The question here concerns ZrMoS5 (I4mm): what pressure brings its density to 3.62 g/cm³, give or take 0.04 g/cm³? Calculations with GFN1-xTB, carried out in tblite, provide the answer. Runs can be made at 0, 2, 4 and 6 GPa, but not at values in between or beyond these.

At 0 GPa, the initial run gives a value of 2.42 g/cm³. The result up to this point is too low. It is known that pressure raises the density, so the setting has to be shifted accordingly, and with 4 GPa the calculation gives 3.54 g/cm³. Since the value moved toward the target but fell short, we go on to 6 GPa and obtain 3.64 g/cm³. This meets the target of 3.62 g/cm³ within the tolerance, and so the search is finished. An interpolation between the runs places the setting for exactly 3.62 g/cm³ at about 5.60 GPa.